Which of 11 crystals that contain magnesium has a formation energy of -0.63 eV/atom, within 0.06 eV/atom? Candidates are calculated one by one with r2SCAN in VASP. For each candidate, mean nearest-neighbour distance is already known from earlier calculations:

| candidate | structure | mean nearest-neighbour distance (Å) |
|---|---|---|
| Li3MgTl4 | P-4m2 | 3.02 |
| MgAl4CdS8 | F-43m | 2.43 |
| Mg2Ge2SeC2S | Fmm2 | 2.12 |
| MgCd3O4 | P3m1 | 2.11 |
| Mg3ZnSe4 | P4/mmm | 2.69 |
| MgZnAg | Cmcm | 2.62 |
| Mg6TeSe3S2 | Pm | 2.52 |
| Mg2Zn3Cd2HgTe8 | Cm | 2.71 |
| MgAg2C2O6 | R-3 | 1.56 |
| Mg4HgTe5 | I-4 | 2.80 |
| MgCd2HgS4 | P3m1 | 2.51 |

Among crystals that contain magnesium, earlier results link a larger mean nearest-neighbour distance to a higher formation energy in most cases. The search uses this to pick the next candidate.

The first crystal calculated is MgCd2HgS4, with a formation energy of -0.86 eV/atom. This lies below the target. A crystal with a larger mean nearest-neighbour distance is tried next: Mg2Zn3Cd2HgTe8, at 2.71 Å. The result is -0.63 eV/atom. Match found after two runs: this is the crystal that was sought.